Adjusting strain along [100] under uniaxial stress to reach a chosen transverse strain in Ni2Pt2Si3Ge (Pm)

This search looks for the strain along [100] under uniaxial stress at which Ni2Pt2Si3Ge (Pm) reaches a transverse strain of -0.58 %, within 0.06 %. I ran the calculations with PET-OMat-S in UPET. In this setup, runs are possible only at -1.5, -0.75, +0.75 and +1.5 %.

I started at -1.5 % and obtained 0.62 %. The value so far is too high. Since a crystal that is stretched in one direction usually shrinks across it, I moved to +0.75 %, which gave -0.29 %. The linear estimate from the two latest runs is +1.47 %. Taking the nearest setting, +1.5 %, I obtained -0.59 %. The result lies within the tolerance of the target, so no further runs are needed.